## Finding the biaxial strain in the (001) plane that gives SiGeSn2O8 (Pmmm) a chosen minimum direct gap

Our question concerns SiGeSn2O8 (Pmmm): which biaxial strain in the (001) plane yields a minimum direct gap of 3.074 eV within 0.020 eV? We proceed by running HSE06@PBE calculations in GPAW. Before these calculations, the structures were relaxed using PBEsol, which is not the method used for the values here. Since calculations could be done at -1, -0.5, 0, +0.5 and +1 % only, the question must be answered among these values.

Starting at 0 %, we find 2.902 eV. We are below the target, but one result is not enough to fix the direction. A run at +0.5 % gives 2.812 eV. Fitting a straight line to the last two runs puts the target at about -0.96 %. We take -1 %, as close as we can get, and find 3.080 eV. Since this is within the tolerance of the target value, the search is complete after three runs.